This search looks among 11 crystals that contain oxygen for a minimum direct gap of 1.3 eV, within 0.1 eV, calculating one candidate at a time with PBE in GPAW. Each candidate's formation energy, known from earlier calculations, is given in the following table.

| candidate | formation energy (eV/atom) |
|---|---|
| Cd4SiSnO8 (F-43m) | -1.419 |
| KHf2BiO6 (Fm-3m) | -2.473 |
| NaTi2BiO6 (P4mm) | -2.407 |
| SrHfAl2O6 (Imm2) | -2.991 |
| LaAlO3 (cubic perovskite) | -3.246 |
| Ba2TiSnO6 (Amm2) | -2.620 |
| V2O5 (Pbam) | -2.189 |
| Na2CuAgO4 (Amm2) | -0.792 |
| LaLuAl2O6 (I-42m) | -3.186 |
| ScTaPb2O6 (Pmm2) | -2.327 |
| TaAlGe2O6 (P4/mmm) | -1.929 |

Earlier results for crystals that contain oxygen show that those with a higher formation energy mostly have a smaller minimum direct gap, and this guides the choice.

Starting with ScTaPb2O6, the minimum direct gap comes out as 2.8 eV. Since the result is too high, Cd4SiSnO8 is chosen for its higher formation energy (-1.419 eV/atom). It gives 0.4 eV. Drawing a straight line through the last two results points to a formation energy of about -1.760 eV/atom. TaAlGe2O6, with -1.929 eV/atom, is nearest among those left and gives 1.3 eV. That value lies within the tolerance, and the search among crystals ends here after three runs.